For Al2AsP (P-4m2), the shear strain between [001] and [110] is sought at which the minimum direct gap comes to 1.443 eV, within 0.008 eV. Each run is a calculation with PBE in VASP. The set of settings at which calculations were possible is limited to 0, +1.5, +3 and +4.5 %.

A first run is made at +3 %, giving 1.383 eV. Being too low, the first value calls for a second run, since the appropriate direction cannot be inferred from one result. At 0 %, the value is 1.480 eV. A linear estimate from the last two runs places the target near +1.1 %. The closest setting that can be used is +1.5 %, and there the value is 1.443 eV. With this result inside the tolerance, the search is complete after three runs.